The biaxial strain in the (0001) plane needed for a target strain normal to the plane in In5AsP4 (R3m)

This search looks for the biaxial strain in the (0001) plane at which the strain normal to the plane of In5AsP4 (R3m) hits 1.389 % to within 0.200 %, using GFN1-xTB as implemented in tblite 0.8.0. Calculations can be done at -3, -1.5, +1.5 and +3 %, and at no other setting.

Our first setting is +3 %. It gives −2.365 %. The current result is too low. It helps to recall that a crystal that is stretched in a plane usually gets thinner across it. Following that, we moved to −1.5 %, with a result of 1.272 %. That meets the target of 1.389 % within the tolerance, so no further runs are needed.